This search looked for the biaxial strain in the (001) plane that gave Rb2CrF6 (Fm-3m) a density of 3.379 g/cm³, within 0.005 g/cm³. The density was calculated with PBE, using SIESTA. For this question, the available settings were 0, +1, +2 and +3 %, and each run used one of these values.

At +2 %, the first calculation gave 3.416 g/cm³.

At this point the value was too high. From physics, stretching a crystal usually lowers its density. Following this, +3 % was run next and gave 3.379 g/cm³.

The result was within the tolerance, and the search ended here after two runs.